The question was which strain along [100] under uniaxial stress gave Si3GeO8 (P2/m) a volume per atom of 8.422 Å³, within 0.005 Å³. It was answered with calculations using PET-OMat-S in UPET. Only the settings -2.4, -1.6, -0.8 and 0 % were available for the runs.

A first calculation was made at 0 %. The result was 8.453 Å³. At this point the result was too high. It is known that stretching a crystal usually gives it more volume. The search therefore moved to -0.8 %, which gave 8.420 Å³. With the result within the tolerance around the target of 8.422 Å³, the search was complete after two runs.